Among 9 crystals that contain rhodium, the search is for a crystal with a mean nearest-neighbour distance of 2.761 Å, allowing 0.008 Å. Each candidate's mean nearest-neighbour distance is computed in turn with MACE-MPA-0 in MACE.

The table below gives the known mean atomic mass of every candidate.

```
candidate,mean atomic mass (u)
PtRh (P4/mmm),149
FeNi2Rh (Pmm2),69
RhIr3 (C2/m),170
NbRh (NiAs type),98
NiRh2Te4 (Cm),111
LaInRh2Sn (I4mm),116
Li2GaRh (F-43m),47
CoRh (P3m1),81
Ga2RhRu (Heusler),86
```

Previous results for crystals that contain rhodium reveal that the mean atomic mass and the mean nearest-neighbour distance tend to rise together, those with a higher mean atomic mass mostly having a larger mean nearest-neighbour distance. This helps to narrow the search. The search starts with Ga2RhRu, which gives 2.625 Å. The result falls short of the target, and the search turns to a higher mean atomic mass. The choice is PtRh, at 149 u, which yields 2.758 Å. This crystal is therefore the one sought, and the search ends here.